For PbF2 (fluorite), the strain normal to the plane is to be brought to 0.76 % within 0.20 % by choosing the biaxial strain in the (110) plane. Runs use PBEsol in Quantum ESPRESSO 7.5. No setting other than -1.6, -0.8, +0.8 and +1.6 % can be run.

First run at -1.6 %: the result is 1.81 %. +0.8 % is tried next because the value so far is too high and a crystal that is stretched in a plane usually gets thinner across it. The result is -0.89 %. On a linear estimate the target lies at about -0.67 %. The nearest setting that can be used is -0.8 %. It gives 0.90 %. The run at -0.8 % gives 0.90 %, which meets the target of 0.76 %.